Exercise: choosing from crystals that contain oxygen by band gap

The exercise asked which of 8 crystals that contain oxygen had a band gap of 2.99 eV, within 0.03 eV. The band gap was calculated with BLYP+D3 in SIESTA 5.4.2, one candidate at a time. We took the crystal structures as previously relaxed with r2SCAN. The table below listed the candidates with their mean atomic mass, which was known before the search began.

```
candidate  structure  mean atomic mass (u)
LuAlO3           R3c                    50
Mg2ZnO3     P6_3/mmc                    27
AlInO3           R3c                    38
CaCu2O4       I4_1/a                    33
LuAl2InO6         R3                    44
Mg2ZnO3        P-6m2                    27
CaZnO2          R-3m                    34
Mg2ZnO3        P-3m1                    27
```

The choice was guided by earlier results for crystals that contain oxygen: among them, a higher mean atomic mass mostly came with a larger band gap.

The search started with LuAlO3. Its band gap was 5.41 eV.

Being too high, the result led to the choice of CaZnO2, a crystal with a lower mean atomic mass of 34 u, which yielded 2.51 eV.

Treating the last two results as lying on a straight line suggested a mean atomic mass of about 37 u, so AlInO3, with 38 u, was calculated next, yielding 2.55 eV.

Since the value was below the target, the search moved to a higher mean atomic mass with LuAl2InO6, at 44 u, which gave 2.99 eV.

The result was within the tolerance of the target, which identified this crystal as the one sought.